At which pressure does the width of the top valence band of CdTe (zinc blende) reach 2.31 eV, within 0.04 eV? To answer this I ran calculations with PBEsol in the unnamed code. Please keep in mind that the runs are restricted to -2, -1, 0, 0.9, 2.1, 4.5, 9, 15, 22.5 and 30 GPa.

The first run, at 0 GPa, gave 2.21 eV. The result is too low, but a single run cannot indicate the direction. A second run at 9 GPa gave 2.93 eV. A linear estimate based on the last two runs gives about 1.25 GPa, so I took the nearest available setting, 0.9 GPa. It gave 2.30 eV. As this is within the tolerance, no further runs were needed. The search took three runs in total.